Search over biaxial strain in the (100) plane for Sc4TiPN4 (Cm). Target volume per atom: 11.59 Å³ ± 0.04 Å³. Method PBEsol, program VASP. Runs are possible only at -4.5, -3, -1.5 and 0 %.

The starting run, at 0 %, yields 12.12 Å³.

Current result: too high. Because stretching a crystal usually gives it more volume, −3 % is the setting to try next. The run gives 11.57 Å³. This result is close enough to 11.59 Å³, and the search ends.